We look for the pressure that brings the minimum direct gap of AlBN2 (P3m1) to 4.98 eV (tolerance 0.01 eV), calculating with PBEsol in PySCF. Runs are restricted to 0, 2, 4 and 8 GPa, and no other settings can be requested.

We start at 2 GPa and obtain 5.04 eV. Too high, but one run alone gives no direction. A second run at 8 GPa gives 5.23 eV.

A linear estimate from the last two points puts the target near 0.1 GPa. We run at 0 GPa, the closest setting, and get 4.98 eV. This meets the target of 4.98 eV within tolerance, and the search ends after three runs in total.